**Films that contain magnesium: crystal with a given surface energy**

Of 8 films that contain magnesium, one with a surface energy of 0.768 J/m², within 0.030 J/m², is sought. Each candidate is calculated in turn with PBE in the unnamed code. Mean nearest-neighbour distance of the candidates, from earlier calculations:

| candidate | crystal structure | film | mean nearest-neighbour distance (Å) |
|---|---|---|---|
| Mg2PdPt(010) | C2/m | 9.0 Å | 2.670 |
| MgGeP2(010) | Pna2_1 | 12.2 Å | 2.364 |
| Mg2Hg2SeS3(11-20) | R3m | 10.5 Å | 2.474 |
| MgZn3O4(11-20) | R-3m | 6.1 Å | 2.007 |
| Li2Mg(100) | Cmcm | 12.2 Å | 2.867 |
| Mg5TeSe3S(100) | Imm2 | 4.3 Å | 2.492 |
| MgCd3O4(010) | Cm | 5.3 Å | 2.047 |
| Na4MgTe2Cl2(100) | I4/mmm | 11.8 Å | 2.764 |

Trend for films that contain magnesium from earlier results: larger mean nearest-neighbour distance, mostly lower surface energy. The candidates are chosen accordingly.

Run 1, Mg5TeSe3S(100): 0.351 J/m². Since the last result is too low, the next candidate has a smaller mean nearest-neighbour distance: MgCd3O4(010), at 2.047 Å, giving 0.822 J/m². Above the target, so the choice moves to a larger mean nearest-neighbour distance. MgGeP2(010) (2.364 Å) gives 0.585 J/m². The search stops here with no crystal found for the target of 0.768 J/m². By the rule of the search and the results so far, the mean nearest-neighbour distance must lie between 2.047 Å and 2.364 Å, but every untried candidate lies outside this range. The closest result was that of MgCd3O4(010), 0.822 J/m². Total: three runs.